# Which crystal fits? A target minimum direct gap among crystals that contain copper

The task is to find a crystal among 9 crystals that contain copper whose minimum direct gap is 0.899 eV. A deviation of 0.060 eV is allowed. We calculate one candidate after another with rSCAN in GPAW. The crystal structures were relaxed beforehand with PBE.

The following table gives the known mean atomic mass of every candidate.

```
candidate    structure  mean atomic mass (u)
YCuS2            I-42d                  54.1
CuInS2           I-42d                  60.6
ScCuF4            R-3m                  30.7
CuAg2Br2Cl        P3m1                  79.1
GaCuAsCl    I2_12_12_1                  60.9
GaCuSe2          I-42d                  72.8
GaCuAsBr    I2_12_12_1                  72.0
GaInCu2S4          I-4                  55.0
Na2CuBr2Cl        P3m1                  50.8
```

Earlier data on crystals that contain copper help here. In these, the minimum direct gap is mostly smaller where the mean atomic mass is higher. This tells us which candidate to try. The first candidate is GaCuSe2. Its minimum direct gap comes out as 0.306 eV. The last result is too low. We therefore try GaInCu2S4, whose mean atomic mass of 55.0 u is lower. This gives 0.620 eV. This is too low. So we pick a crystal with a lower mean atomic mass: Na2CuBr2Cl, with 50.8 u. It gives 1.842 eV. A straight line through the last two results puts the target at a mean atomic mass of about 54.0 u. Of the remaining candidates, YCuS2 comes nearest, with 54.1 u. It gives 1.767 eV. Look at the range of mean atomic mass that the search points to. It runs from 54.1 u to 55.0 u. This range follows from the results so far and from the rule that guided the search. None of the remaining candidates lies in it. Of all crystals tried in the four runs, GaInCu2S4 came nearest, at 0.620 eV. So the search ends without finding the wanted crystal.